### Ag3Sb (Pmm2) and the strain along [001] under uniaxial stress needed for a target volume per atom

We look for the strain along [001] under uniaxial stress that brings the volume per atom of Ag3Sb (Pmm2) to 19.751 Å³, within 0.007 Å³, using r2SCAN calculations in VASP. We can compute the crystal only at -2, -1, 0, +1 and +2 %.

The first run, at +2 %, gives 19.788 Å³. The current value is too high. It is known that stretching a crystal usually gives it more volume, so the search shifts to 0 % and finds 19.723 Å³.

A linear estimate places the target around +0.9 %. We take the nearest setting, +1 %, and obtain 19.752 Å³. This one is within the tolerance, and the search finishes.

Here are all the runs, in the order they were made.

```
strain (%),volume per atom (Å³)
2,19.788
0,19.723
1,19.752
```